Calculations with PBEsol in GPAW 26.7.0 serve to locate the biaxial strain in its plane at which TiSnSe4 (single layer) reaches a work function of 5.987 eV, within 0.010 eV. Runs are possible at 0, +0.8, +1.6 and +3.2 % only, so the answer has to be one of these settings.

The first run, at 0 %, gives 5.735 eV. A value below the target came from the very first run, which used an extreme setting. Only the settings on the opposite side are left, and +0.8 % is tried next, giving 5.811 eV. Drawing a straight line through the last two results puts the target at about +2.65 %. Of the available settings, +3.2 % is nearest, and it gives 5.981 eV. With this value inside the tolerance, the search stops after three runs.